Calculations with PBEsol, performed in VASP, are used to locate the strain along [1-100] under uniaxial stress at which ZnCoTe2 (R3m) has a Fermi velocity of 3.48 ×10⁵ m/s, within 0.01 ×10⁵ m/s. Calculations are available only at the following settings: -3, -1.5, 0, +1.5 and +3 %.

A first calculation at 0 % yields 3.51 ×10⁵ m/s.

Too high, then, though one run cannot tell which way to adjust. A second run at -1.5 % produces 3.52 ×10⁵ m/s.

A straight line through the previous two results meets the target at approximately +4.5 %. Running at the nearest available setting, +3 %, gives 3.42 ×10⁵ m/s.

The results at 0 % and +3 % bracket the target. A run at +1.5 %, which lies between them, yields 3.48 ×10⁵ m/s.

This meets the target within the tolerance, and four runs were needed in all.

Taken together, the runs described above are set out in the table that follows, in chronological order.

```
strain (%)  mean Fermi velocity (×10⁵ m/s)
0                                     3.51
-1.5                                  3.52
3                                     3.42
1.5                                   3.48
```